At what biaxial strain in the (100) plane does the Fermi velocity of MnCoNiPt (Pmm2) reach 2.228 ×10⁵ m/s, to within 0.009 ×10⁵ m/s? We answer this with calculations using PBEsol in FLEUR MaX-R8.1. Calculations can only be run at the following settings: -0.5, 0, +0.5 and +1 %.

Starting at +0.5 %, we obtain 2.356 ×10⁵ m/s. That value is too high, but a single run does not show in which direction to move. A second run at 0 % gives 2.293 ×10⁵ m/s. A straight line through the last two runs reaches the target at about -0.52 %. The nearest available setting is -0.5 %, which gives 2.233 ×10⁵ m/s. The target of 2.228 ×10⁵ m/s is met within the tolerance, and the search ends here.